At what biaxial strain in the (0001) plane does the density of Ge (P6_3/mmc) come to 5.18 g/cm³, within a tolerance of 0.02 g/cm³? This is settled by calculations at the PBEsol level in VASP 6.6.1. Calculations are, however, available only at 0, +1.2, +2.4 and +3.6 %, so the answer must be drawn from these settings alone.

We begin at 0 %, which gives 5.30 g/cm³. It is known that stretching a crystal usually lowers its density. As the result obtained so far is too high, the search moves accordingly to +2.4 %, where the value is 5.09 g/cm³. Taking the last two results to lie on a straight line gives an estimate of about +1.4 %, and the run is made at the nearest available setting, +1.2 %. It gives 5.19 g/cm³. The target of 5.18 g/cm³ is thereby met to within the tolerance, and the search stops here.

For reference, every run is gathered in the following table, arranged in the order in which it was made.

```
strain (%),density (g/cm³)
0,5.30
2.4,5.09
1.2,5.19
```